To find which of 15 crystals of space group I4/mmm comes within 0.1 of a refractive index of 2.1, I ran PBEsol in the unnamed code for one candidate at a time. The band gap for each candidate, from earlier calculations:

| candidate | band gap (eV) |
|---|---|
| SiPb2O4 | 1.38 |
| K2Na3Cl5 | 4.82 |
| K2Na3I5 | 3.53 |
| Ba2PbO4 | 1.41 |
| Ba2SiO4 | 2.94 |
| BaO2 | 2.06 |
| K2MgH4 | 3.34 |
| Th2SN2 | 1.84 |
| Th2TeN2 | 1.51 |
| CsK3I2Cl2 | 4.24 |
| Al2TlAgF8 | 2.96 |
| K4IBr2Cl | 3.82 |
| Ba2HfO4 | 3.36 |
| Ca2SiO4 | 4.29 |
| Th2SeN2 | 1.74 |

Earlier results for crystals of space group I4/mmm show that those with a larger band gap mostly have a lower refractive index. I used this to choose the candidates. The search begins with Th2TeN2, whose refractive index is 3.2. That is too high, so the next candidate has a larger band gap: K4IBr2Cl, at 3.82 eV. It gives 1.7. The last two results give a linear estimate of about 3.20 eV for the band gap. Among the remaining candidates, K2MgH4 is nearest at 3.34 eV. It gives 1.8. A straight line through the last two results puts the target at a band gap of about 1.90 eV. Of those left, Th2SN2 comes nearest (1.84 eV), and it gives 2.9. A linear estimate through the last two results puts the band gap at about 2.93 eV. The nearest remaining crystal, Ba2SiO4 at 2.94 eV, gives 2.1. That meets the target of 2.1, and the search stops after five runs.